# Searching crystals that contain arsenic for a target effective hole mass

Which of 14 crystals that contain arsenic has an effective hole mass of 0.115 mₑ, within 0.020 mₑ? We calculate the effective hole mass one candidate at a time with revTPSS in VASP. All calculations start from structures relaxed with PBEsol. We already have the minimum direct gap for all candidates from earlier calculations. Here they are:

| candidate | minimum direct gap (eV) |
|---|---|
| AlIn2AsP2 (P3m1) | 0.834 |
| Si2As2O (Cmc2_1) | 1.321 |
| Sc2AsN (Cm) | 1.157 |
| Al3In2AsP4 (R3m) | 1.828 |
| AlIn2As3 (Imm2) | 0.552 |
| Al2AsP (P-4m2) | 1.439 |
| Al2InAsP2 (P3m1) | 1.330 |
| Al2Ga2B3As7 (I-4m2) | 0.630 |
| Al5Sb2As2P (R3m) | 0.812 |
| In4AsP3 (I-42m) | 0.527 |
| AlGa2AsP2 (I-4m2) | 1.514 |
| Al5SbAs4 (R3m) | 1.014 |
| Ga2AsP (P-4m2) | 1.290 |
| Al2InAs2P (I-4m2) | 1.393 |

For crystals that contain arsenic, earlier calculations suggest that the minimum direct gap and the effective hole mass tend to rise together: a larger minimum direct gap mostly means a larger effective hole mass. That guides which candidate to try. The search begins with Al2Ga2B3As7. Its effective hole mass is 0.200 mₑ. The result is too high, so the next minimum direct gap should be smaller. In4AsP3 has 0.527 eV. It gives 0.102 mₑ. That matches the target of 0.115 mₑ, and the search ends after two runs.